**Setting the volume per atom of SiGe4Pb3 (P-43m) by adjusting the share of Pb replaced by Ta**

Aim: find the share of Pb replaced by Ta at which SiGe4Pb3 (P-43m) has a volume per atom of 30.159 Å³, within 0.300 Å³, using PBE in the unnamed plane-wave code. Calculations can be done at 0, 33.3, 66.7 and 100 % and at no other settings.

The first run, at 100 %, gives 24.644 Å³. The opening run took the outermost setting and fell short of the target. This leaves a single direction open. Moving to 66.7 % gives 26.709 Å³. A straight line through the two latest runs hits the target at about 11 %. At 0 %, the nearest available setting, the result is 30.153 Å³. That is close enough to the target of 30.159 Å³, and the search stops after three runs.